The aim is to find the biaxial strain in the (0001) plane at which YB2 (P6/mmm) has a product of resistivity and mean free path of 11.1 ×10⁻¹⁶ Ω m², to within 0.1 ×10⁻¹⁶ Ω m². Calculations use r2SCAN in the unnamed code. The available settings are -3.6, -2.4, -1.2 and 0 %. No other settings can be run.

First run: 0 %, giving 12.3 ×10⁻¹⁶ Ω m². The search started at an end of the range. That result is too high. The remaining settings all lie on one side. We run -1.2 % next and obtain 11.7 ×10⁻¹⁶ Ω m².

From a straight line through the last two points, the target lies at about -2.4 %. The run at -2.4 % gives 11.1 ×10⁻¹⁶ Ω m². The result meets the target of 11.1 ×10⁻¹⁶ Ω m² within the tolerance. The search ends after three runs.